### A search over crystals of space group P2/m for a chosen effective hole mass

Which of 11 crystals of space group P2/m has an effective hole mass of 1.390 mₑ, give or take 0.050 mₑ? To answer this, we calculate the effective hole mass of one candidate after another, using PBEsol in Quantum ESPRESSO. From earlier calculations we know the minimum direct gap of each candidate, and these values are collected in the table that follows.

| candidate | minimum direct gap (eV) |
|---|---|
| TaSbO5 | 1.534 |
| SiGeSn2O8 | 1.449 |
| Li4LaNbN4 | 0.931 |
| Sc5InN6 | 0.455 |
| LaScO3 | 3.063 |
| Li4YNbN4 | 1.012 |
| Li4ScNbN4 | 1.003 |
| AgAu7O4 | 0.724 |
| BaCaMg4As4 | 1.088 |
| La4S3O3 | 1.225 |
| YAl2GaN4 | 1.379 |

For crystals of space group P2/m, earlier results suggest that a larger minimum direct gap mostly goes with a larger effective hole mass. This trend helps us decide which candidate to try next.

1. We begin the search with YAl2GaN4, obtaining an effective hole mass of 0.515 mₑ.
2. The result lies below the target. Following the rule of thumb, we pick a crystal whose minimum direct gap is larger, namely LaScO3 (3.063 eV), and obtain 1.571 mₑ.
3. The result lies above the target. Following the rule of thumb, we pick a crystal whose minimum direct gap is smaller, namely TaSbO5 (1.534 eV), and obtain 1.596 mₑ.
4. Contrary to the rule of thumb, TaSbO5 takes us further from the target. Clearly the minimum direct gap does not decide everything, and the search goes on. Since we are above the target, the next candidate should have a smaller minimum direct gap. We choose SiGeSn2O8, whose minimum direct gap is 1.449 eV, and get 1.387 mₑ.

This is the crystal we wanted, found after four runs.